Finding the strain along [111] under uniaxial stress that gives BaSnO3 (cubic perovskite) a target minimum direct gap

We search for the strain along [111] under uniaxial stress at which the minimum direct gap of BaSnO3 (cubic perovskite) reaches 1.217 eV within 0.006 eV, computing each run with PBE+SOC in VASP. The crystal structures stem from an earlier relaxation with PBEsol. Runs are possible only at -1, -0.5, 0, +0.5 and +1 %, and the search therefore stays within this set.

We begin with a run at 0 %. It gives 1.309 eV. The result exceeds the target. We test +0.5 % to learn which way the value moves and get 1.264 eV. A linear estimate from the last two runs places the target near +1.02 %. We run at +1 %, the closest setting available, and obtain 1.217 eV. At +1 % the value is 1.217 eV, close enough to 1.217 eV. The search takes three runs.